### Locating the strain along [0001] under uniaxial stress at which Cu5AuSn6 (P-3m1) reaches a set uniaxial stress

The aim is to find the strain along [0001] under uniaxial stress at which Cu5AuSn6 (P-3m1) has a uniaxial stress of -0.670 GPa, to within 0.100 GPa. Calculations use PET-OMat-S in UPET. The setting can take the values -1.5, -0.75, +0.75 and +1.5 %, and runs at intermediate settings are not possible.

A first run at -1.5 % yields -1.353 GPa.

Setting -0.75 % is tried next and gives -0.635 GPa. The choice follows from the last result being too low, since more stretching needs more tensile stress. With this, the target is met and the search is complete.